Search among 11 crystals of space group Cm for a maximum zone-centre phonon frequency without LO shift of 569.9 cm⁻¹, tolerance 30.0 cm⁻¹. Method: MACE-MPA-0 in MACE, one candidate per run. From earlier calculations, the bulk modulus of every candidate is known. It is listed below.

```
candidate     bulk modulus (GPa)
TaVH                      186.14
GaIn5As5N                  56.48
AlIn5As6                   55.21
Ti5GeSnC5                 177.73
Hf2Si2SO7                 111.53
AlGaIn3P5                  78.19
Al2Ga3InN6                162.75
Zn4TeS3                    58.84
Zn4Cd3CuO8                105.87
CdCu2SiTe3Se               47.30
GaIn3Sb4                   42.04
```

For crystals of space group Cm, earlier results show a trend: those with a higher bulk modulus mostly have a higher maximum zone-centre phonon frequency without LO shift. The search uses this.

Hf2Si2SO7 is calculated first and gives 962.0 cm⁻¹.

Above target. Next candidate: GaIn3Sb4, whose bulk modulus is lower at 42.04 GPa. Result: 189.3 cm⁻¹.

A straight line through the last two results puts the target at a bulk modulus of about 76.27 GPa. Of those left, AlGaIn3P5 comes nearest (78.19 GPa). It gives 402.5 cm⁻¹.

The last two results, on a straight line, point to a bulk modulus of about 106.57 GPa. Zn4Cd3CuO8 (105.87 GPa) is nearest and gives 507.2 cm⁻¹.

Summary after four runs: the wanted crystal should have a bulk modulus from 105.87 GPa to 111.53 GPa. This estimate comes from the results and the search rule. No remaining candidate fits the interval. The best result was 507.2 cm⁻¹, for Zn4Cd3CuO8.